**Which of the crystals of four elements has the wanted density?**

We looked for a crystal among 15 crystals of four elements whose density is 5.666 g/cm³, with a tolerance of 0.300 g/cm³. Each candidate was calculated in turn with PBEsol in VASP.

For every candidate the mean atomic mass is already known, and we list it here.

```
candidate           mean atomic mass (u)
LaScIn2O6 (R3)                     50.95
HfTiMo2N2 (Pm)                     74.38
LaScAg2O4 (P2/c)                   57.95
BaCaMo2O8 (I-4)                    41.44
Fe4Co6NiPt (Fmm2)                  69.23
GaCu2AgTe4 (I-42m)                101.89
La2FeCoO6 (P-1)                    48.86
Sc3Al2BN6 (C2/m)                   23.64
Al2Ga3InN6 (Cm)                    38.50
MgCd3Hg3Te7 (R3m)                 132.61
Na4Mn4As3P (P4mm)                  47.29
Pd3W3Si2Ge (P-6)                  111.06
InAg7AuPb (Pm)                    127.41
RbKWCl6 (F-43m)                    57.90
GaAuNCl (R3m)                      79.04
```

For crystals of four elements, a higher mean atomic mass usually goes along with a higher density, based on earlier results. This helped us choose the next candidate.

First we calculated Fe4Co6NiPt: 10.333 g/cm³.

The result is too high. Sc3Al2BN6, with a mean atomic mass of 23.64 u, is a candidate with a lower mean atomic mass, and it gives 3.758 g/cm³.

Following a straight line through the last two points, the target should be at a mean atomic mass of roughly 36.87 u. Al2Ga3InN6 (38.50 u) is the closest remaining candidate, and it gives 5.465 g/cm³.

This matches 5.666 g/cm³ within the tolerance, so the search is over.